## Finding the pressure at which NiRuSi2 (P4/mmm) reaches a target lattice parameter a

To find the pressure that gives NiRuSi2 (P4/mmm) a lattice parameter a of 2.896 Å (within 0.001 Å), I ran a series of PBEsol calculations in Quantum ESPRESSO. Runs can be set up at 0, 1.5, 3 and 6 GPa, but not at any setting other than these.

The first calculation is at 0 GPa and yields 2.908 Å. So far the result is too high, and because pressure usually shortens the lattice parameters, the search moves to 3 GPa. That run gives 2.896 Å. That counts as a match for the target, and the search is finished after two runs.